This search looks for the share of Al replaced by Ga at which the longitudinal speed of sound of AlAgS2 (P3m1) hits 4.879 km/s to within 0.050 km/s, using HSE06 as implemented in VASP 6.6.1. Calculations can be done at 0, 33.3, 66.7 and 100 %, and at no other setting.

Starting point: 33.3 %, which gives 5.028 km/s. Above target. To learn which way the value moves, we run at 0 % as well and obtain 5.323 km/s. Going the other way this time, we run at 66.7 % and obtain 4.765 km/s. The search ends without a match. The target of 4.879 km/s lies between the results for 33.3 % and 66.7 %, which are neighbouring settings, but neither result is within the tolerance. The closer one is 66.7 %, with 4.765 km/s. A straight line between the two results reaches the target at about 52 %.

The runs described above are listed below in the order in which they were made.

```json
[
  {"share replaced (%)": 33.3, "longitudinal speed of sound (km/s)": 5.028},
  {"share replaced (%)": 0, "longitudinal speed of sound (km/s)": 5.323},
  {"share replaced (%)": 66.7, "longitudinal speed of sound (km/s)": 4.765}
]
```